**Finding the strain along [111] under uniaxial stress that gives GdCdHgPt (F-43m) its wanted volume per atom**

For GdCdHgPt (F-43m), we search for the strain along [111] under uniaxial stress that brings the volume per atom to 21.896 Å³, within 0.005 Å³. Each run uses PBE in the unnamed plane-wave code. Only the settings 0, +0.8, +1.6 and +2.4 % are available for a run, and the search stays within them.

The first run, at 0 %, gives 21.822 Å³. The current result is too low. Since stretching a crystal usually gives it more volume, the next run moves to +0.8 %, which gives 21.859 Å³. A linear estimate from the last two runs puts the target near +1.60 %. We run the nearest available setting, +1.6 %, and obtain 21.899 Å³. This lies within the tolerance, so the search stops after three runs.

The next table sums up the runs in the order in which the text describes them.

| strain (%) | volume per atom (Å³) |
|---|---|
| 0 | 21.822 |
| 0.8 | 21.859 |
| 1.6 | 21.899 |